Cadmium-doped crystals selected by substitution energy

Which of 9 cadmium-doped crystals has a substitution energy of 5.500 eV, to within 0.300 eV? The substitution energy is obtained candidate by candidate from PBEsol calculations in the unnamed code. The table below lists the distance to the site's neighbours of each candidate, taken from earlier calculations.

| candidate | crystal structure | defect | mean distance to neighbours (Å) |
|---|---|---|---|
| Si2N2O | Cmc2_1 | Cd-doped, cell of 40 atoms | 2.105 |
| Ba3In2O5F2 | I4/mmm | Cd-doped, cell of 24 atoms | 2.140 |
| AlCo | CsCl type | Cd-doped, cell of 32 atoms | 2.527 |
| Ga3Sn | Cm | Cd-doped, cell of 32 atoms | 2.876 |
| In2AsN | R3m | Cd-doped, cell of 28 atoms | 2.379 |
| NbN | WC type | Cd-doped, cell of 36 atoms | 2.367 |
| BaGa2 | P4/nmm | Cd-doped, cell of 24 atoms | 2.811 |
| ScSbO4 | I-4 | Cd-doped, cell of 48 atoms | 2.116 |
| Al3Ru2 | I4/mmm | Cd-doped, cell of 45 atoms | 2.813 |

Among cadmium-doped crystals, a larger distance to the site's neighbours has in earlier results mostly gone together with a lower substitution energy, and the selection follows this relation.

1. The search begins with Cd-doped In2AsN, whose substitution energy comes out as 0.261 eV.
2. The value lies below the target. The search therefore moves to Cd-doped Si2N2O, with a smaller distance to the site's neighbours of 2.105 Å, and obtains 8.774 eV.
3. By a linear estimate, the target corresponds to a distance to the site's neighbours of about 2.210 Å. Cd-doped Ba3In2O5F2, whose distance to the site's neighbours of 2.140 Å is nearest among the remaining candidates, yields 2.603 eV.
4. A result below the target calls for a crystal with a smaller distance to the site's neighbours. The next candidate, Cd-doped ScSbO4 (2.116 Å), gives 8.474 eV.

The search ended without a match. The results so far and the rule that guided the search place the wanted crystal at a distance to the site's neighbours between 2.116 Å and 2.140 Å, but none of the untried candidates lies in that range. The closest result was that of Cd-doped Ba3In2O5F2, at 2.603 eV.